The aim is to find the biaxial strain in the (110) plane at which the density of Ga2TeS2 (I4_1md) equals 3.99 g/cm³ to within 0.01 g/cm³. Calculations were performed with MACE-MPA-0 in MACE. Calculations are available only at -0.75, 0, +0.75 and +1.5 %.

At +1.5 %, the first calculation yields 3.95 g/cm³. It is known that stretching a crystal usually lowers its density. As the value so far is too low, the next run used +0.75 % and yielded 3.99 g/cm³. This is within the tolerance, and the search ends after two runs.